Calculations with PBEsol in VASP were used to find the share of Hf replaced by V at which the volume per atom of Hf3NbO8 (C222) is 11.8 Å³, within 0.2 Å³. Only 0, 33.3, 66.7 and 100 % can be run, and nothing in between.

At 66.7 % the result is 12.1 Å³. That is too high, and one run does not show which direction helps, so I ran 100 % as well: 11.3 Å³. The target of 11.8 Å³ falls between the results for 66.7 % and 100 %, which are adjacent settings, and both miss it by more than the tolerance. Best available: 66.7 %, giving 12.1 Å³. A straight line between the two reaches the target near 79 %.